The question is which of 14 films with (0001) faces has a work function of 3.607 eV, to within 0.100 eV. Candidates are calculated one after the other with PBE in CP2K.

The starting point is the mean nearest-neighbour distance of each candidate, taken from earlier calculations. The table lists them.

```
candidate        crystal structure                               film  mean nearest-neighbour distance (Å)
La(0001)                         –             9 Å, La at the surface                               3.7658
Lu(0001)                       hcp                             10.7 Å                               3.3677
CrW4(0001)                    R-3m                             13.5 Å                               2.6105
Li5Sn2(0001)                  R-3m                             13.2 Å                               2.8347
Ge3Cl(0001)                      –  10 Å, H-capped, Cl at the surface                               2.3332
TaSiGe(0001)                P3_212                              6.6 Å                               2.6258
Rh(0001)                       hcp                             17.5 Å                               2.6941
InGe2(0001)                      –             8 Å, Ge at the surface                               3.0761
Cu3Sn(0001)                      –             8 Å, Sn at the surface                               2.6541
Ru(0001)                       hcp                              6.4 Å                               2.6066
Ta5Si4Ge6(0001)                  –            11 Å, Si at the surface                               2.5917
Ca2La(0001)                      –             9 Å, Ca at the surface                               3.7866
Sc3Cd(0001)               P6_3/mmc                             15.6 Å                               3.1341
NiSi2(0001)              CdI2 type                             15.9 Å                               2.3901
```

In films with (0001) faces, the work function and the mean nearest-neighbour distance have mostly varied in opposite directions in earlier results. The search relies on this tendency when choosing candidates. Cu3Sn(0001) is calculated first. The result is 4.463 eV. Too high a value calls for a larger mean nearest-neighbour distance. The candidate InGe2(0001), with 3.0761 Å, is calculated next and gives 4.580 eV. With InGe2(0001), the value moved away from the target instead of toward it. The mean nearest-neighbour distance does not account for everything. The search is continued. Since the result is too high, a candidate with a larger mean nearest-neighbour distance is chosen. Lu(0001) has a mean nearest-neighbour distance of 3.3677 Å and gives 3.182 eV. Fitting a straight line through the last two results points to a mean nearest-neighbour distance of about 3.2791 Å. Sc3Cd(0001) is the closest candidate left, at 3.1341 Å, and gives 3.641 eV. This crystal meets the target of 3.607 eV within the tolerance. Four runs were needed in total.